## Matching a wanted longitudinal speed of sound within crystals of space group Fm-3m

The goal is a longitudinal speed of sound of 6.6 km/s, within 0.2 km/s, found among 11 crystals of space group Fm-3m. The longitudinal speed of sound of each candidate is calculated in turn with PBEsol in VASP.

The candidates and their known mean atomic mass are as follows.

```
candidate  mean atomic mass (u)
Cs2PdCl6                   65.0
Rh7W                      113.0
Ba2NbSnO6                  58.2
Sc6InSnB2                  52.5
Cs2NaYBr6                  85.7
K2TaAsO6                   43.0
Ba2SnPbO6                  69.7
SrHf2PbO6                  74.8
VW3                       150.6
Ni7Au                      76.0
BaCaSn2O6                  51.1
```

The choice is guided by earlier results for crystals of space group Fm-3m. There, crystals with a higher mean atomic mass mostly had a lower longitudinal speed of sound. The first candidate is K2TaAsO6. Its longitudinal speed of sound comes out at 7.8 km/s. That is above the target. A crystal with a higher mean atomic mass should help, so Cs2PdCl6 (65.0 u) is next, giving 2.4 km/s. By a linear estimate, the target needs a mean atomic mass of about 47.9 u. Among the remaining crystals, BaCaSn2O6 is closest at 51.1 u. Its result is 6.7 km/s. This crystal meets the target, and we stop.